At which pressure does Ge2SnTe3 (I4/mmm) have a density of 6.610 g/cm³, within 0.040 g/cm³? To be answered by PET-OMat-S calculations in UPET. Runs are available only at 0, 1.5, 3, 4.5 and 6 GPa.

The first calculation, at 0 GPa, gives 6.148 g/cm³. Because pressure raises the density, a value that is too low calls for a step toward 1.5 GPa. Run at 1.5 GPa: 6.351 g/cm³.

From a linear fit to the last two runs, target near 3.4 GPa. Closest setting 3 GPa gives 6.543 g/cm³. Still short of the target. Further on at 4.5 GPa gives 6.731 g/cm³. Neither 3 GPa nor 4.5 GPa gives a value within tolerance, although the target of 6.610 g/cm³ lies between the two results and no setting exists between them. 3 GPa is nearer, at 6.543 g/cm³. Interpolated setting for the target: about 3.5 GPa.

The runs so far are listed below in chronological order.

```
pressure (GPa)  density (g/cm³)
0                         6.148
1.5                       6.351
3                         6.543
4.5                       6.731
```